**Finding a specified maximum zone-centre phonon frequency without LO shift among crystals of four elements**

The question is which of 11 crystals of four elements has a maximum zone-centre phonon frequency without LO shift of 1074 cm⁻¹, within 30 cm⁻¹. We calculate the maximum zone-centre phonon frequency without LO shift for one candidate at a time, with PET-OMat-S in UPET. Earlier calculations already give the mean nearest-neighbour distance for every candidate. These values are collected in the following table.

| candidate | structure | mean nearest-neighbour distance (Å) |
|---|---|---|
| Cd3TeSeS | Imm2 | 2.6748 |
| LiAgB2C2 | P-3m1 | 1.9184 |
| ZnBe3Se2S2 | R3m | 2.1824 |
| TaNb2VO10 | Amm2 | 1.8395 |
| ScTaP2Cl2 | R-3m | 2.5595 |
| In4SbAsP2 | Amm2 | 2.6418 |
| NbGaCS | R3m | 2.2631 |
| Co2NiIrSi8 | R3m | 2.3226 |
| Li2NiAg4Pt | R-3m | 2.6564 |
| LaMgBN | P4/nmm | 1.9632 |
| Mn3Ga2InNi6 | P-3m1 | 2.4809 |

To guide the choice, we rely on a trend seen in earlier results for crystals of four elements: where the mean nearest-neighbour distance is larger, the maximum zone-centre phonon frequency without LO shift is mostly lower.

We start with In4SbAsP2 and obtain a maximum zone-centre phonon frequency without LO shift of 281 cm⁻¹. That is too low, so a crystal with a smaller mean nearest-neighbour distance is next: LiAgB2C2, with a mean nearest-neighbour distance of 1.9184 Å. It gives 1081 cm⁻¹. The search is complete: this is the crystal we were after, found after two runs.